**Search over biaxial strain in the (001) plane for a target volume per atom of Cr2Tl (I4/mmm)**

The aim was to find the biaxial strain in the (001) plane at which the volume per atom of Cr2Tl (I4/mmm) reached 15.8 Å³, within 0.1 Å³. This was determined by calculations with PBE in CP2K 2026.2. Runs were possible only at the following settings: -3, -1.5, 0, +1.5 and +3 %.

At 0 %, the initial calculation yielded 15.5 Å³.

The current value was too low, and because stretching a crystal usually gives it more volume, the search turned to the side this implied. At +1.5 % the result was 15.6 Å³.

The last two results, joined by a straight line, pointed to roughly +4.5 %. Since +3 % was the nearest available setting, the run was made there, giving 15.8 Å³.

As this was within the tolerance, the search stopped at that point.

All runs from the preceding account are collected in the table below, in chronological order.

```
strain (%)  volume per atom (Å³)
0                           15.5
1.5                         15.6
3                           15.8
```